Searching crystals that contain sulfur for a target band gap

Which of these 9 crystals that contain sulfur has a band gap of 0.701 eV, within 0.070 eV? We calculate the band gap one candidate at a time with PBEsol+D3(BJ) in GPAW 26.7.0. The crystal structures were relaxed beforehand with r2SCAN.

Here is the mean atomic mass of each candidate, which we already know:

```
candidate	mean atomic mass (u)
K5LiS3 (P-62m)	33.18
SnBiPS6 (R3)	61.22
MgCd6Hg5Te6S6 (P31m)	110.82
MgZnSeS (Cc)	50.18
Cd2Hg2SeS3 (P3m1)	100.14
RbS3Br (R3m)	52.31
In2CdSe2S2 (C2)	80.59
Cd6SeS5 (P3m1)	76.14
MgCd2Hg3S6 (Cm)	86.94
```

Previous calculations on crystals that contain sulfur show a pattern: where the mean atomic mass is higher, the band gap is mostly smaller. This steers our choice.

First up is MgCd6Hg5Te6S6, with a band gap of 0.000 eV. Too low. Going to a lower mean atomic mass, we tried MgCd2Hg3S6 (86.94 u) and got 0.371 eV. From the last two points, a straight line suggests a mean atomic mass of about 65.70 u. We picked SnBiPS6, the closest remaining candidate at 61.22 u, and got 0.668 eV. With that, we have found the crystal we wanted, and no further candidates need checking.